# Screening crystals of space group I-42m for a desired band gap

The aim is to identify which of 10 crystals of space group I-42m has a band gap of 0.8 eV, to within 0.1 eV. The band gap is calculated with r2SCAN in VASP 6.6.1, one candidate at a time. The following table lists the formation energy of the candidates, taken from earlier calculations.

| candidate | formation energy (eV/atom) |
|---|---|
| Al3InP4 | -0.65 |
| Si3Ge4Sn | 0.04 |
| Mg2AlCuSe4 | -1.10 |
| MgZn3O4 | -1.97 |
| SrZr2PbO6 | -3.19 |
| K3TaO8 | -1.60 |
| ZrHf2TiO8 | -3.72 |
| Mg2InAgSe4 | -1.00 |
| SrSn2PbO6 | -2.06 |
| Al4SbAsP2 | -0.55 |

The choice of candidates draws on earlier results for crystals of space group I-42m, which indicate that a higher formation energy mostly goes together with a smaller band gap.

1. As the first candidate, K3TaO8 is calculated, yielding a band gap of 3.8 eV.
2. To lower the result, a candidate with a higher formation energy is selected, namely Si3Ge4Sn (0.04 eV/atom). It yields 0.7 eV.

The deviation from the target lies within the tolerance. This crystal is accordingly the one sought, found after two runs.